## Worked exercise: finding the biaxial strain in the (001) plane that gives Sr2ZnWO6 (P2_1/c) a chosen strain normal to the plane

Exercise: find the biaxial strain in the (001) plane for which the strain normal to the plane of Sr2ZnWO6 (P2_1/c) equals 2.51 % to within 0.20 %. We use LDA, as implemented in VASP. The calculations are limited to the settings -2, -1, +1 and +2 %.

A first calculation at +2 % yields -2.02 %.

The value so far is too low. We know that a crystal that is stretched in a plane usually gets thinner across it. This tells us which side to search. The next setting is +1 %, and it gives -1.06 %.

We draw a straight line through the last two results. It meets the target near -2.7 %. We run at -2 %, the closest setting, and get 2.52 %.

The result agrees with the target 2.51 % within the tolerance. We stop after three runs.

The next table summarizes the runs described so far. They are listed in the order in which they were carried out.

| strain (%) | normal strain (%) |
|---|---|
| 2 | -2.02 |
| 1 | -1.06 |
| -2 | 2.52 |